### Finding the biaxial strain in the (100) plane that gives TaNb5P6 (Amm2) a wanted density

For TaNb5P6 (Amm2), we look for the biaxial strain in the (100) plane that brings the density to 7.398 g/cm³, within 0.010 g/cm³. Each setting is calculated with r2SCAN, using VASP. The available settings are -3, -2, -1 and 0 %. Runs at other values are not possible.

Starting at 0 %, the value comes out as 7.213 g/cm³. The value so far is too low. Since stretching a crystal usually lowers its density, the next setting should lie on the side that corrects this, so the next run uses -1 %. It gives 7.307 g/cm³. Drawing a straight line through the last two points puts the target near -2.0 %. We run at -2 %, the closest setting, and get 7.404 g/cm³. Since this lies within the tolerance, the setting is accepted and the search ends.